To find which of 9 crystals of space group Cm has a band gap of 0.47 eV within 0.10 eV, calculations with PBEsol in CP2K were carried out candidate by candidate. The formation energy of each candidate, as known from earlier calculations, is listed in the following table.

```
candidate,formation energy (eV/atom)
Si4Ge2Sn3C5,0.431
Pd8Si7Ge,-0.616
Si3Ge5,0.028
Zr2NbSiN2,-0.936
ZrHfSi2C4,-0.073
Ca4IBr7,-2.186
HfSiC2,-0.103
ScAl2GaO6,-2.819
Al3Ga2InSb6,-0.097
```

In the search, use was made of the tendency, seen in earlier results for crystals of space group Cm, of a higher formation energy to go mostly with a smaller band gap. The search was begun with Si4Ge2Sn3C5, for which 0.00 eV was obtained. As the value fell short of the target, ZrHfSi2C4, whose formation energy is lower at -0.073 eV/atom, was calculated next and gave 0.50 eV. The result matches the target of 0.47 eV, and the search among the crystals was ended.